Searching crystals that contain manganese for a target net spin moment per atom

Among 10 crystals that contain manganese, we seek one whose net spin moment per atom is 1.707 μB, within 0.050 μB. Calculations with PBE in SIESTA check the candidates one at a time. The structures themselves were not relaxed here. That was done before, with PBEsol.

Earlier calculations supply one number per candidate: its density of states near the Fermi level. The table gives these numbers.

| candidate | structure | DOS within 0.2 eV of the Fermi level (states/eV per atom) |
|---|---|---|
| Mn3Ga2Co3N2 | Pmmm | 0.9 |
| La2MnSiO6 | P4/mmm | 0.2 |
| MnAlPt2 | Heusler | 0.5 |
| VMnO4 | Cmmm | 0.4 |
| MnFeSb2O6 | R3 | 0.5 |
| MnFe2 | Fmmm | 1.1 |
| MnGaNi2 | I4/mmm | 0.4 |
| MnNi2Hg | Heusler | 0.6 |
| MnFe2Ni3 | Pmmm | 1.0 |
| MnFe5Co2Ni2 | P4/mmm | 1.1 |

A rule of thumb guides the next pick. In earlier results for crystals that contain manganese, those with a higher density of states near the Fermi level mostly have a larger net spin moment per atom.

1. First up is La2MnSiO6, with a net spin moment per atom of 0.340 μB.
2. That falls short. Next is MnFe2Ni3, whose density of states near the Fermi level is higher at 1.0 states/eV per atom. The calculation yields 1.466 μB.
3. Too low. MnFe2 has a higher density of states near the Fermi level, namely 1.1 states/eV per atom, so it comes next. It gives 1.686 μB.

That is close enough to 1.707 μB. The search among the crystals ends here.